The aim was to find the thickness of a film with (110) faces at which the density of states near the Fermi level of InAs (rock salt) reached 0.337 states/eV per atom, within 0.010 states/eV per atom. This was done with r2SCAN calculations in VASP 6.6.1. Runs could be performed only at 4, 8, 12 and 16 Å.

A first run was made at 12 Å and gave 0.464 states/eV per atom.

The value was too high. Since one run alone did not show which way to go, a second run followed at 16 Å, giving 0.534 states/eV per atom.

That step moved away from the target, and a run on the other side, at 8 Å, gave 0.344 states/eV per atom.

The search was therefore finished, having reached 0.337 states/eV per atom within the tolerance.